# Searching crystals of three elements for a crystal of given minimum direct gap

I looked for a crystal among 12 crystals of three elements whose minimum direct gap is 2.043 eV to within 0.100 eV, computing one at a time with PBE in Quantum ESPRESSO. Geometries come from an earlier relaxation with PBEsol.

The table gives the mean atomic mass, known beforehand for all candidates.

```
candidate,mean atomic mass (u)
RbYF4 (R-3m),41.7
Cs2IBr (Heusler),118.2
HfTi3O8 (P-4m2),37.5
Hf2SiN4 (I-42d),63.0
YAlS3 (R32),42.4
ZrMnO3 (R-3),38.8
Bi2SO2 (I4/mmm),96.4
ZnSnO3 (R-3),46.4
LaNbO4 (P-4m2),49.3
ZnCd2Se3 (P3m1),87.9
Li8GeO6 (P6_3cm),14.9
Pb8Se5S3 (P2/m),134.3
```

Going by past results for crystals of three elements, those with a higher mean atomic mass mostly show a smaller minimum direct gap, and the candidate is chosen accordingly.

Starting with ZnCd2Se3: 0.640 eV.

As the value fell short of the target, Hf2SiN4, whose mean atomic mass is lower at 63.0 u, was calculated next and gave 1.722 eV.

A linear estimate from the last two points gives a mean atomic mass of about 55.6 u. LaNbO4 (49.3 u) is nearest and gives 2.083 eV.

So this one matches 2.043 eV, and the search ends here.